Here we go through 12 crystals that contain germanium, calculating the longitudinal speed of sound of one at a time with MACE-MPA-0 in MACE, until one reaches 3.4 km/s within 0.1 km/s.

Here are the volumes per atom of the candidates, from calculations done before.

```
candidate   structure  volume per atom (Å³)
Si2Ge3Sn2C       Pmm2                  21.6
Ru2SiGe        Pmn2_1                  14.4
Cu2HgGeS4          P1                  20.8
Li4GeO4           P-1                  10.3
NbWSi3Ge           Cm                  14.4
MgGeSbAs           P1                  28.8
Hf2SiGeO8        Pmmm                  10.9
ZrSi3Ge2C2         Cm                  15.0
CoMoGe          P-62m                  13.3
Ge5Sn3C2         Imm2                  21.3
Ge4Sn             R3m                  25.6
Ge3Sn           P-4m2                  26.1
```

In earlier results for crystals that contain germanium, a larger volume per atom usually came with a lower longitudinal speed of sound. The search makes use of this.

First we calculate Si2Ge3Sn2C and obtain 4.0 km/s. Too high, so we pick a larger volume per atom. For Ge4Sn, with 25.6 Å³, we get 4.4 km/s. This goes against the rule of thumb, since Ge4Sn moved away from the target. The volume per atom is clearly not the only factor, and the search goes on. We need a lower value, so we choose MgGeSbAs with its larger volume per atom of 28.8 Å³. It gives 3.5 km/s. This is the crystal we were after, which ends the search after three runs.